A mean nearest-neighbour distance of 1.5049 Å is wanted, within 0.0200 Å. The candidates are 12 crystals of three elements. Each is calculated in turn, with r2SCAN in the unnamed plane-wave code. The mean atomic mass of each candidate is available beforehand. It is shown here.

| candidate | mean atomic mass (u) |
|---|---|
| LiNiCu2 (P4/mmm) | 48 |
| LiLaGe (P6_3mc) | 73 |
| NiPdSi2 (Pmn2_1) | 55 |
| SnCO4 (C2/m) | 32 |
| Cu5Au5Sn2 (P2_1) | 128 |
| FeCoSi4 (R-3m) | 38 |
| LuNbS4 (I4_1/a) | 66 |
| Sr4TeS3 (Pm-3m) | 72 |
| LuSc4N5 (I4/m) | 42 |
| Bi2SO2 (I4/mmm) | 96 |
| Sr3Nb2S7 (C2/m) | 56 |
| Nb4P3C (P3m1) | 60 |

It has been found for crystals of three elements that, where the mean atomic mass is higher, the mean nearest-neighbour distance is mostly larger as well. This guides the search.

1. The search begins with LuSc4N5. It gives 2.2346 Å.
2. The value is too high. The next candidate, SnCO4, has a lower mean atomic mass (32 u). For it, 1.5125 Å is obtained.

This crystal meets the requirement. The search is finished after two runs.